This search looks for the biaxial strain in the (001) plane that brings the volume per atom of ZrNb2Pb3O9 (Cmmm) to 13.76 Å³. A deviation of up to 0.03 Å³ is accepted. All runs use PBEsol in the unnamed code. Runs were possible only at the settings 0, +0.8, +1.6 and +2.4 %.

The first run, at 0 %, gives 13.52 Å³. The value obtained so far is too low. Since stretching a crystal usually gives it more volume, the search moves to +1.6 %. This run gives 13.82 Å³.

Since the target falls between the values at 0 % and +1.6 %, we run at +0.8 %. This gives 13.67 Å³. No setting meets the target of 13.76 Å³. The neighbouring settings +0.8 % and +1.6 % give results on either side of it, but neither lies within the tolerance. The closer of the two is +1.6 %, with 13.82 Å³. A straight line between the two results reaches the target at about +1.28 %.